# Selection of a crystal with a prescribed electron affinity from sheets that contain selenium

The aim is to identify, among 12 sheets that contain selenium, a crystal whose electron affinity is 5.02 eV to within 0.07 eV. Candidates are calculated one after another with PBE+D3(BJ) using the unnamed code. For reference, the band gaps of the candidates, taken from earlier calculations, are as follows.

```
candidate                            form  band gap (eV)
HfSeS                            5 layers           0.57
GeSn2Se6                         2 layers           0.35
Pt3Se4S2                     single layer           1.54
ZrSeS                        single layer           0.47
GeAsSe                       single layer           1.90
Nb2SeS3Br4                       3 layers           1.17
HfSn2SeS5                    single layer           0.58
WSe2                             4 layers           1.02
GaIn2Se3                         2 layers           1.16
ZnCd3Se4                         2 layers           1.43
HfSe2       parallel, Se over a deeper Se           0.42
PtSnSe4                          2 layers           0.56
```

The choice of candidate is guided by earlier results for sheets that contain selenium: where the band gap is larger, the electron affinity is mostly smaller. ZnCd3Se4 is taken first. Its electron affinity comes out as 4.44 eV. Since the result is below target, WSe2 is chosen for its smaller band gap of 1.02 eV. It gives 3.79 eV. The result for WSe2 moved away from the target, contrary to the rule of thumb. The band gap therefore does not determine the outcome alone. Since the result is below target, HfSe2 is chosen for its smaller band gap of 0.42 eV. It gives 5.02 eV. The result is close enough to 5.02 eV, so this is the crystal that was looked for. The search took three runs.